### Tuning the strain normal to the plane of TaNbO5 (Pmn2_1) by biaxial strain in the (001) plane

This section describes a search for the biaxial strain in the (001) plane that brings the strain normal to the plane of TaNbO5 (Pmn2_1) to -1.1 %, with a tolerance of 0.3 %. All runs use PBEsol in VASP 6.6.1. Runs are restricted to the settings -3, -1.5, +1.5 and +3 %.

Starting at +3 %, the first result is -2.4 %.

So far the result is too low. It is known that a crystal that is stretched in a plane usually gets thinner across it. The search is therefore moved to -1.5 %, and 1.3 % is obtained.

A straight line through the last two runs reaches the target at about +1.4 %. The nearest available setting, +1.5 %, is used next and gives -1.2 %.

With this result inside the tolerance, the search is complete after three runs.